## Finding the share of Ge replaced by C that gives Si5Ge6Sn (Pm) a wanted lattice parameter c

Question: at what share of Ge replaced by C is the lattice parameter c of Si5Ge6Sn (Pm) equal to 9.573 Å, within 0.090 Å? Method: PBEsol calculations with VASP. The choice is limited to 0, 16.7, 83.3 and 100 %, the only settings at which runs can be made.

Start with 0 %: the result is 9.757 Å.

The first result, taken at an end of the range, was too high. That leaves settings on one side only, so we go on with 83.3 %, which yields 8.160 Å.

Draw a straight line through the last two results: it hits the target near 10 %. The nearest setting we can use is 16.7 %, and it gives 9.523 Å.

That is close enough to 9.573 Å, so we stop.